We determine the strain along [0001] under uniaxial stress at which the volume per atom of Mg5ZnTe6 (P-31m) reaches 25.32 Å³ within 0.02 Å³, using PBEsol calculations in VASP. Calculations are available only at the following settings: -2, -1, 0, +1 and +2 %.

The first run, at −2 %, gives 25.07 Å³.

The current value is too low. Since stretching a crystal usually gives it more volume, the next run uses 0 % and gives 25.32 Å³.

This lies within the tolerance, and the search ends.